**Finding a wanted minimum direct gap among crystals that contain fluorine**

This search asks which of 11 crystals that contain fluorine reaches a minimum direct gap of 2.5 eV, within 0.2 eV. The minimum direct gap is computed for a single candidate at each step, with SCAN in GPAW. Structural relaxation was done in a separate step with r2SCAN, ahead of these calculations. Below, each candidate is listed with its mean atomic mass, which we already know.

| candidate | structure | mean atomic mass (u) |
|---|---|---|
| Rb2NaRhF6 | Fm-3m | 41 |
| NaBiF4 | R-3m | 51 |
| BaZnAsF | P4/nmm | 74 |
| RbBiF4 | R-3m | 62 |
| Cs2SnF6 | Fm-3m | 55 |
| CaF2 | P4/mmm | 26 |
| BaTiF6 | R-3m | 37 |
| CaF2 | fluorite | 26 |
| NaTl2RhF6 | Fm-3m | 65 |
| Na3InF6 | Fm-3m | 30 |
| NaAsF4 | R-3m | 29 |

In earlier results for crystals that contain fluorine, mean atomic mass and minimum direct gap mostly move in opposite directions: a higher mean atomic mass tends to mean a smaller minimum direct gap.

1. Our first calculation is for CaF2 (P4/mmm), and it gives a minimum direct gap of 6.4 eV.
2. With the result above the target, the next choice is Cs2SnF6, which has a higher mean atomic mass of 55 u. Its result is 6.6 eV.
3. The result for Cs2SnF6 moved away from the target, against the rule of thumb, so the mean atomic mass is not all that counts. The search goes on. Since the result is above the target, we pick a crystal with a higher mean atomic mass, namely BaZnAsF (74 u). It gives 0.5 eV.
4. From a straight line through the last two points, the target should sit at a mean atomic mass of about 68 u. NaTl2RhF6, at 65 u, is the closest one left and gives 2.4 eV.

NaTl2RhF6 gives 2.4 eV, which meets the target of 2.5 eV. We needed four runs to get there.